In this part we want to find which of 11 crystals that contain gallium has a formation energy of -0.354 eV/atom, within 0.060 eV/atom. The formation energy is calculated for one candidate at a time with PBE in the unnamed code. From earlier calculations we already know the mean nearest-neighbour distance for every candidate. These values are shown here:

```
candidate     structure  mean nearest-neighbour distance (Å)
Ga2SbP            F-43m                               2.4823
AlGaWO6         P-42_1m                               1.9157
GaAuGeTe2Se2         C2                               2.5426
V3Ga2Ni3N2        P-4m2                               2.0765
YGa2N3             Cmcm                               2.0313
AlGaSbP            P3m1                               2.4687
LaGa2Ni            Cmmm                               2.6458
Ga7Sb3As2P2          P1                               2.4761
Ga3InO6             R-3                               1.9804
Ga3As2P           I-4m2                               2.4429
GaWB               Cmcm                               2.1758
```

For crystals that contain gallium, a larger mean nearest-neighbour distance usually goes along with a higher formation energy, based on earlier results. This helped us choose the next candidate.

We started with YGa2N3, which gives -0.437 eV/atom. This is too low, so next we tried a crystal with a larger mean nearest-neighbour distance: V3Ga2Ni3N2, whose mean nearest-neighbour distance is 2.0765 Å. It gives -0.401 eV/atom. This matches -0.354 eV/atom within the tolerance, so the search is over.